## Target lattice thermal conductivity at 300 K across crystals of three elements

One at a time, 11 crystals of three elements are calculated with PET-OMAD-S in UPET until one reaches a lattice thermal conductivity at 300 K of 24 W/(m K), within 2 W/(m K).

Earlier calculations provide these Debye temperatures for the candidates:

| candidate | structure | elastic Debye temperature (K) |
|---|---|---|
| InCuSe2 | P3m1 | 207 |
| ZnCdO2 | P3m1 | 288 |
| GaIn3P4 | P-43m | 303 |
| ZnBeSe2 | P-4m2 | 342 |
| Zn4Se3O | P-43m | 295 |
| ScPdSb | half-Heusler | 298 |
| Sc2GaN3 | P-3m1 | 672 |
| KBiS2 | R-3m | 247 |
| NaTlO2 | R-3m | 308 |
| LiBeP | P4/nmm | 665 |
| AlGa4P5 | I-4m2 | 415 |

Earlier results for crystals of three elements show that a higher Debye temperature mostly goes with a higher lattice thermal conductivity at 300 K. This guides the choice.

Candidate one is InCuSe2, at 4 W/(m K). This is too low, so the next candidate has a higher Debye temperature: AlGa4P5, at 415 K. It gives 42 W/(m K). A straight line through the last two results puts the target at a Debye temperature of about 316 K. Of the remaining candidates, NaTlO2 comes nearest, at 308 K, and gives 5 W/(m K). By a linear estimate from the last two results, the target lies near a Debye temperature of 363 K. The closest candidate left is ZnBeSe2 (342 K), which yields 24 W/(m K). This crystal is the one sought, and the search ends.